Which of 14 indium vacancies has a defect formation energy of 4.993 eV? A deviation of up to 0.300 eV is accepted. The defect formation energy is computed with PBE in the unnamed code, for one crystal after another.

Earlier calculations give the outward shift of the neighbours for every candidate. They are listed below.

```
candidate     crystal structure                                                                  defect  mean outward shift of neighbours (Å)
GaInAsN                     R3m                                            In vacancy, cell of 27 atoms                                 0.398
Al3GaIn4Se12                 R3                              In vacancy (site 1 of 4), cell of 39 atoms                                -0.124
Y3InN4                     R-3m  In vacancy, +1.2% biaxial strain in the (0001) plane, cell of 31 atoms                                 0.129
GaInTe2                  P4/mmm                                            In vacancy, cell of 31 atoms                                 0.019
In3Cu5O4                     P2                              In vacancy (3-fold site), cell of 23 atoms                                -0.031
AlInCu2O4                 P-3m1                                            In vacancy, cell of 31 atoms                                 0.101
AlIn3P3N                   Amm2                      In vacancy (next to 2 N and 2 P), cell of 31 atoms                                 0.223
InBTeF4                   F-43m                                            In vacancy, cell of 27 atoms                                 0.047
AlGaIn4N6                    Cm                              In vacancy (site 1 of 4), cell of 35 atoms                                 0.200
Ta6In5                 P6_3/mmc                    In vacancy (next to 2 In and 6 Ta), cell of 43 atoms                                -0.044
InHO2                    Pmn2_1                                            In vacancy, cell of 31 atoms                                 0.156
Al2Ga3In3N8                  Cm                              In vacancy (site 3 of 3), cell of 31 atoms                                 0.106
GaInAsP                    C222   In vacancy, −2.4% biaxial strain in the (110) plane, cell of 31 atoms                                -0.363
InBO3                      R-3c                                            In vacancy, cell of 39 atoms                                 0.138
```

Earlier results for indium vacancies show that those with a larger outward shift of the neighbours mostly have a higher defect formation energy. This guides the choice of candidates. The In vacancy in Al3GaIn4Se12 is calculated first. It gives 3.738 eV. The target is higher than this result. The next choice is the In vacancy in Ta6In5, whose outward shift of the neighbours is larger, at -0.044 Å. It gives 2.174 eV. The result for the In vacancy in Ta6In5 moved away from the target, against the rule of thumb. So the outward shift of the neighbours is not all that counts. The search continues. Since the value is too low, the next crystal needs a larger outward shift of the neighbours. The In vacancy in InHO2 has an outward shift of the neighbours of 0.156 Å. Its calculated value is 8.889 eV. A linear estimate from the last two results points to an outward shift of the neighbours of about 0.040 Å. The closest remaining candidate is the In vacancy in InBTeF4, with 0.047 Å. Its result is 2.594 eV. From the two latest results, a linear estimate puts the target at an outward shift of the neighbours of 0.089 Å. The next candidate is the In vacancy in AlInCu2O4, whose outward shift of the neighbours is 0.101 Å. The calculation gives 4.815 eV. This crystal is the one that was looked for. The search ends here.